Sought is the biaxial strain in the (0001) plane at which MoSiC2 (P6_3mc) has a mean nearest-neighbour distance of 1.955 Å, within 0.002 Å. Calculations with PBE in the unnamed code are used. Only -2, -1, 0, +1 and +2 % are supported as settings for new runs.

The calculation at 0 % yields 1.937 Å. It is known that stretching a crystal usually moves its atoms apart. With the current value too low, +1 % was therefore chosen next, and 1.947 Å was obtained.

The linear estimate based on the last two runs is +1.8 %. Taking the nearest available setting, +2 %, yields 1.956 Å. This is within the tolerance, and the search ends.